The biaxial strain in the (001) plane required for a prescribed strain normal to the plane in Si4GeC3 (P-43m)

I ask at which biaxial strain in the (001) plane the strain normal to the plane of Si4GeC3 (P-43m) reaches -0.98 %, within 0.10 %, and answer this with optB88-vdW calculations in CP2K. The settings available to me were -1.6, -0.8, +0.8 and +1.6 %, and I have no results in between.

The initial run at -1.6 % gives a value of 1.01 %.

At this point my result was too high. It is known that a crystal that is stretched in a plane usually gets thinner across it, so the next setting I chose was +0.8 %, and it yielded -0.50 %.

A linear estimate from the last two points gives about +1.56 %. I therefore run at +1.6 %, the nearest available setting, and get -1.01 %.

This is close enough to -0.98 % to meet the tolerance, and I stopped there.